Using LDA in SIESTA, we determine at which strain along [111] under uniaxial stress the mean nearest-neighbour distance of InP (zinc blende) comes to 2.5131 Å, within 0.0010 Å. Calculations are available only at the following settings: -2, -1, 0, +1 and +2 %.

At 0 %, the starting point, the result is 2.5337 Å. Because stretching a crystal usually moves its atoms apart, a result that is too high tells us which side to search on. The next run uses -1 % and gives 2.5230 Å.

From the last two runs, a linear estimate places the target at roughly -1.9 %. The next run is at -2 %, the closest available setting, and yields 2.5131 Å. This meets the target within the tolerance, and the search stops after three runs.